The aim is to find, among 10 films with (001) faces, one with an ionisation energy of 5.15 eV, to within 0.10 eV. The ionisation energy is calculated with r2SCAN in VASP, one candidate at a time. The band gap of each candidate, from earlier calculations, is listed below.

| candidate | crystal structure | film | band gap (eV) |
|---|---|---|---|
| HfTe2(001) | Fd-3m | 11.3 Å | 0.30 |
| ZrGeO4(001) | I4_1/a | 7.9 Å | 4.49 |
| HfO2(001) | Pbca | 5.0 Å | 3.76 |
| YN(001) | rock salt | 7.3 Å | 0.77 |
| ScGaO3(001) | Pnma | 10.0 Å | 3.42 |
| LiNbO3(001) | C2/c | 9.8 Å | 3.22 |
| Zn2CuAs2O8(001) | P-1 | 18.8 Å | 1.53 |
| TaInO4(001) | P2/c | 7.8 Å | 3.17 |
| ThGeO4(001) | I4_1/a | 5.7 Å | 4.40 |
| NaSbO2(001) | C2/c | 8.7 Å | 2.21 |

The choice is guided by earlier results for films with (001) faces: where the band gap is larger, the ionisation energy is mostly higher too.

1. The search starts with YN(001), which gives 3.28 eV.
2. The last result is too low, so a crystal with a larger band gap comes next: NaSbO2(001), at 2.21 eV. It gives 4.78 eV.
3. Too low, so the search moves to a larger band gap and takes TaInO4(001), with 3.17 eV. The result is 6.86 eV.

Search closed without a match. On the results so far and the rule guiding the search, the wanted crystal should have a band gap between 2.21 eV and 3.17 eV, but none of the untried candidates falls within that range. The nearest result was that of NaSbO2(001), at 4.78 eV.